At what strain along [001] under uniaxial stress does the density of LaP (rock salt) reach 5.014 g/cm³, within 0.005 g/cm³? Calculations with r2SCAN in the unnamed plane-wave code are used to answer this. Results can be obtained at -1.5, -0.75, 0, +0.75 and +1.5 % and at no other setting.

The search begins at −1.5 %, which gives 5.095 g/cm³.

The search has so far produced a value that is too high. Because stretching a crystal usually lowers its density, it proceeds to 0 %, where the result is 5.042 g/cm³.

From the last two runs, a linear estimate puts the target at about +0.79 %. At +0.75 %, the nearest setting to this, the result is 5.015 g/cm³.

The result meets the target within the tolerance, and the search stops here, after three runs.